To find out at which biaxial strain in the (001) plane the volume per atom of Cu3HgC (Pm-3m) equals 12.741 Å³ to within 0.030 Å³, a series of MACE-MPA-0 calculations was run in MACE. Only the settings -2.4, -1.2, 0, +1.2 and +2.4 % were available for the runs.

The search begins at 0 %, where the result is 12.810 Å³. It is known that stretching a crystal usually gives it more volume. As the current value was too high, this pointed towards -1.2 %, and that run returned 12.637 Å³. Neither -1.2 % nor 0 % meets the tolerance, although the target of 12.741 Å³ lies between their results and the two settings are neighbours. The closest result is 12.810 Å³, from 0 %. Drawing a straight line between both results gives about -0.5 % for the target.